## Screening films with (100) faces that contain sulfur for a target surface energy

We searched among 13 films with (100) faces that contain sulfur for one with a surface energy of 0.176 J/m², within 0.030 J/m², calculating the surface energy with PBE in Quantum ESPRESSO for one candidate at a time.

The candidates and their mean nearest-neighbour distance, taken from earlier calculations, are summarised in the following table.

```
candidate        crystal structure    film  mean nearest-neighbour distance (Å)
LaCuSO(100)                 P4/nmm   4.0 Å                               2.2914
CuBiSCl2(100)                 Cmcm   8.0 Å                               2.5043
Cd3Te2S(100)                 I-4m2   6.8 Å                               2.6837
Cd3Se2S(100)                  Imm2   4.3 Å                               2.5313
Zn5TeSe2S2(100)              I-4m2   4.0 Å                               2.3569
MnCdS2(100)                 Pmn2_1   8.2 Å                               2.4004
Zn5Se3S2(100)                I-4m2   8.0 Å                               2.3592
Pb4TeS3(100)                  C2/m  14.2 Å                               2.8045
CoMo2S4(100)                  C2/m  16.9 Å                               2.2991
Rb2S3(100)                  Cmc2_1   7.6 Å                               2.5661
RuCS(100)                   Pmn2_1   5.7 Å                               1.8486
PdPtS2(100)                   P2/m  15.3 Å                               2.3116
Pb6SeS5(100)                  C2/m  12.8 Å                               2.7857
```

Among films with (100) faces that contain sulfur, earlier results indicate that a larger mean nearest-neighbour distance is mostly accompanied by a lower surface energy. This relation was used to select the next candidate.

1. For the first candidate, Zn5TeSe2S2(100), we obtain a surface energy of 0.235 J/m².
2. The value exceeds the target, and we therefore selected MnCdS2(100), whose mean nearest-neighbour distance of 2.4004 Å is larger. Its calculation gives 0.370 J/m².
3. Unexpectedly in light of the rule of thumb, MnCdS2(100) brings the value further from the target, implying that more than the mean nearest-neighbour distance is involved. We then continued the search. As the value lies above the target, the search continued with Cd3Se2S(100), which has a larger mean nearest-neighbour distance of 2.5313 Å and gives 0.231 J/m².
4. Going by a linear estimate through the last two results, the target lies at a mean nearest-neighbour distance near 2.5831 Å. Among the remaining crystals, Rb2S3(100) is closest with 2.5661 Å, and it gives 0.181 J/m².

This crystal is therefore the one sought, and the search ended after four runs.